It was to be found at which share of As replaced by P the effective hole mass of Al4GaAs5 (I-4) comes to 0.233 mₑ, within 0.006 mₑ. For this, calculations were run with PBEsol in VASP 6.6.1. Only 0, 20, 60, 80 and 100 % are available as settings for these runs.

A value of 0.205 mₑ was obtained from the first run, at 0 %. Since the first run already used an extreme setting and its value came out too low, the search could only continue in one direction. The next run was made at 20 %, which gave 0.231 mₑ. The tolerance is met by this value, so the search was concluded.